# Tuning the lattice parameter b of LiLaCdP2 (Pmmm) through the pressure

The aim is to find the pressure at which the lattice parameter b of LiLaCdP2 (Pmmm) reaches 4.05 Å, within 0.01 Å. Calculations with PBEsol in VASP are used to answer this. At settings other than 0, 2.5, 5 and 10 GPa, no runs could be done.

A first run at 5 GPa results in 4.02 Å.

Up to this point the value was too low. It is known that pressure usually shortens the lattice parameters, so the search moved to 2.5 GPa and obtained 4.05 Å. This meets the target within the tolerance, which ended the search.